The question is which biaxial strain in the (0001) plane gives Li4Fe3NiO8 (R-3m) a density of 5.07 g/cm³, within a tolerance of 0.01 g/cm³. Each step is a calculation with PBEsol, carried out in VASP 6.6.1. Because runs can only be performed at -3.6, -2.4, -1.2 and 0 %, the question comes down to choosing among these settings.

The search begins at 0 %, where the result is 4.91 g/cm³. So far the result is too low. Physics offers a guide here: stretching a crystal usually lowers its density. Following that hint, the next run uses −1.2 % and yields 4.99 g/cm³. A straight line through the last two runs reaches the target at about −2.4 %. The nearest available setting is −2.4 %, which gives 5.07 g/cm³. That is within the tolerance, so the search ends there, after three runs.

Taken together, the calculations described so far appear in the following table in the order in which they were run.

```
strain (%)	density (g/cm³)
0	4.91
-1.2	4.99
-2.4	5.07
```